Target: a band gap of 1.129 eV (within 0.030 eV) for GaInO3 (R32). The biaxial strain in the (0001) plane is varied and each setting is calculated with LDA in GPAW 26.7.0. Structures used here come from an earlier relaxation with PBE. The entries for this crystal cover -2.4, -1.2, 0, +1.2 and +2.4 % and no other settings.

A first calculation at 0 % yields 1.275 eV. The value is above the target. With one point the direction is unknown, so the next run is at -1.2 %, giving 1.394 eV. The last two results, joined by a straight line, point to about +1.5 %. At +1.2 %, the nearest setting, the result is 1.131 eV. The result lies within the tolerance, and the search stops here.

In the following table, the runs are listed in the order in which they were carried out.

```json
[
  {"strain (%)": 0, "band gap (eV)": 1.275},
  {"strain (%)": -1.2, "band gap (eV)": 1.394},
  {"strain (%)": 1.2, "band gap (eV)": 1.131}
]
```